The question is: what biaxial strain in the (0001) plane brings the strain normal to the plane of Na2LiCuSe2 (P-6m2) to -1.2 %, to within 0.1 %? The calculations use SevenNet-l3i5 in SevenNet. Runs can be done at -1, -0.5, +0.5 and +1 %, and at no other setting.

We start at -0.5 %. The result is 0.6 %. The next run uses +0.5 % and gives -0.6 %. This choice follows from two facts: the value so far is too high, and a crystal that is stretched in a plane usually gets thinner across it. A straight line through the last two runs reaches the target at about +1.00 %. The nearest available setting is +1 %, and it gives -1.2 %. This lies within the tolerance around the target, and the search is complete after three runs.